### A screen of crystals of space group R-3m for a target mean nearest-neighbour distance

Candidates are calculated one after another until one has a mean nearest-neighbour distance of 2.0930 Å, within 0.0300 Å. The pool holds 10 crystals of space group R-3m. The method is LDA in CP2K 2026.2. The following table lists each candidate with its mean atomic mass.

<table>
<tr><th>candidate</th><th>mean atomic mass (u)</th></tr>
<tr><td>In2Se3</td><td>93.31</td></tr>
<tr><td>CdSnAs2</td><td>95.24</td></tr>
<tr><td>ZnCd4O5</td><td>59.50</td></tr>
<tr><td>Pb5Te4Se</td><td>162.54</td></tr>
<tr><td>Ga4P3</td><td>53.12</td></tr>
<tr><td>Y2Al5N7</td><td>29.34</td></tr>
<tr><td>InTlS2</td><td>95.83</td></tr>
<tr><td>ZnAg</td><td>86.62</td></tr>
<tr><td>Si3C2</td><td>21.66</td></tr>
<tr><td>TiNiSi4</td><td>36.48</td></tr>
</table>

This search draws on earlier results for crystals of space group R-3m. In those, the mean nearest-neighbour distance was mostly larger when the mean atomic mass was higher. The next candidate is chosen accordingly.

The calculation for Ga4P3 comes first. Its mean nearest-neighbour distance is 2.4694 Å. This is above the target. The next candidate should have a lower mean atomic mass. The choice is Si3C2 (21.66 u), which gives 1.9252 Å. The last two results, joined by a straight line, suggest a mean atomic mass of about 31.36 u. Among those left, Y2Al5N7 (29.34 u) is closest, and it gives 2.1019 Å. This crystal is the one that was looked for.